Choosing among films with (11-20) faces by electron affinity

In this exercise, the electron affinity of 11 films with (11-20) faces is calculated one candidate at a time, using PBE in SIESTA, until one comes within 0.1 eV of 4.1 eV. The crystal structures had been relaxed with PBEsol before these calculations were carried out. From previous calculations we already know the band gap of each candidate. These values are collected in the following table.

```
candidate,crystal structure,film,band gap (eV)
PdTeSe(11-20),P3m1,3.9 Å,0.189
ScTlSe2(11-20),R-3m,5.8 Å,0.550
Si3Ge(11-20),R3m,"7.8 Å, H-capped",1.218
MgGaInO4(11-20),R3m,6.7 Å,1.858
ScAlInN3(11-20),P3m1,6.2 Å,0.369
Sc2O3(11-20),R-3,5.4 Å,3.627
Pb2SeS(11-20),R-3m,4.2 Å,1.679
Na2Li2TeSe(11-20),R3m,7.1 Å,2.347
MnZnTe2(11-20),R3m,8.7 Å,0.398
GaIn4Sb2P3(11-20),R3m,4.3 Å,1.625
GaIn2Sb3(11-20),P3m1,6.8 Å,0.152
```

To guide the choice, we rely on earlier results for films with (11-20) faces: where the band gap is larger, the electron affinity is mostly smaller. Our first candidate, Si3Ge(11-20), gives 3.4 eV. This is too low, so the next candidate should have a smaller band gap: ScAlInN3(11-20), with 0.369 eV. It gives 3.9 eV. The value lies below the target, and the next choice is therefore GaIn2Sb3(11-20), with a smaller band gap of 0.152 eV. Its result is 4.3 eV. The last two results, joined by a straight line, point to a band gap near 0.261 eV. We therefore try PdTeSe(11-20) (0.189 eV), the nearest remaining candidate, and obtain 4.1 eV. The target of 4.1 eV is met within the tolerance, so this is the crystal we wanted.